Among 10 crystals that contain cobalt, the search looks for one with a net spin moment per atom outside the frozen 4f shells of 0.261 μB (within 0.010 μB). Each candidate is calculated separately with PBE in VASP. Previous calculations provide the volume per atom of each candidate. They are summarised in the table below.

```
candidate            volume per atom (Å³)
TmGaCo (Pnma)                       17.13
Sm3Co2Cu2P4 (P-3m1)                 17.65
HoY2Al6Co9 (P6/mmm)                 14.80
Pr2Al2Co15 (R-3m)                   13.29
HoEr2CoGe3 (C2/m)                   20.26
TmCoP2 (P4/nmm)                     15.74
Pr4MgCo (F-43m)                     29.15
Ho2Co12P7 (P-6)                     11.93
TbCo4P2 (P4_2/mnm)                  12.67
Nd3Al8GaCo3 (Pm-3m)                 17.91
```

Among crystals that contain cobalt, earlier results suggest that the net spin moment per atom outside the frozen 4f shells mostly falls as the volume per atom rises. The search uses this to choose the next candidate.

The search begins with HoY2Al6Co9, which gives 0.159 μB. To bring the result up, the search picks a crystal with a smaller volume per atom: TbCo4P2 (12.67 Å³). It gives 0.258 μB. The search stops here, since this crystal is the one that was looked for.